Goal of this search: a volume per atom of 16.96 Å³ for Zr3TiTe2O6 (Pm), with a tolerance of 0.04 Å³. The setting varied is biaxial strain in the (010) plane. Calculations use r2SCAN in VASP 6.6.1. For this search, the available settings are -0.8, 0, +0.8 and +1.6 %. Values in between cannot be calculated.

Run one is at 0 %. It yields 16.88 Å³.
Here the result is too low. It is known that stretching a crystal usually gives it more volume. Following this, we try +1.6 %. It yields 17.32 Å³.
Between 0 % and +1.6 % the target is crossed. So the next run is at +0.8 %. It gives 17.10 Å³.
So no available setting works. The neighbours 0 % and +0.8 % bracket 16.96 Å³, but both results fall outside the tolerance. 0 % is closest, with 16.88 Å³. A straight line through the two results meets the target at roughly +0.29 %.

The table below lists every run described above, in the order in which it was made.

```
strain (%)	volume per atom (Å³)
0	16.88
1.6	17.32
0.8	17.10
```